The target is a maximum zone-centre phonon frequency without LO shift of 737 cm⁻¹, within 10 cm⁻¹. There are 11 crystals of the NiAs type to choose from. Each is calculated in turn with SevenNet-l3i5 in SevenNet. The mean nearest-neighbour distance of every candidate is known from earlier calculations. We list them below.

```
candidate	mean nearest-neighbour distance (Å)
MoP	2.4649
NiSe	2.4994
NiSb	2.5957
AuSn	2.9043
CuIr	2.6666
NiTe	2.6534
ZrN	2.3421
MnSe	2.6784
TiSe	2.6087
CuSn	2.6317
PdSe	2.6702
```

Earlier results for crystals of the NiAs type show a trend. Those with a larger mean nearest-neighbour distance mostly have a lower maximum zone-centre phonon frequency without LO shift. We use this to guide the choice. We start with CuSn, which gives 199 cm⁻¹. Too low. A crystal with a smaller mean nearest-neighbour distance is next. ZrN has 2.3421 Å and gives 736 cm⁻¹. This is the crystal we were looking for. No more candidates are needed.